The question here is which of 9 crystals that contain indium has a band gap of 1.43 eV, within 0.06 eV. The band gap is calculated for one candidate at a time with rSCAN in GPAW.

The table below gives the mean atomic mass of each candidate, which is available before the search begins.

```
candidate     structure  mean atomic mass (u)
In2CS              P3m1                 68.43
InSe          rock salt                 96.90
In2Pd      antifluorite                112.02
In4As3P            Amm2                 89.38
Ga3InN4           P-43m                 47.50
GaIn2As3          I-4m2                 87.35
AlGa2InP4            Pm                 50.64
AlIn2N3           I-4m2                 49.77
In4Sb2AsP          P3m1                101.09
```

Earlier results for crystals that contain indium indicate that a higher mean atomic mass mostly goes with a smaller band gap, and the workflow uses this to choose among the candidates.

The first calculation, for GaIn2As3, yields 0.18 eV. This is too low, so the next candidate should have a lower mean atomic mass. The choice is Ga3InN4, whose mean atomic mass is 47.50 u, and it gives 1.39 eV. This crystal is therefore the one the search was looking for, and the search ends after two runs.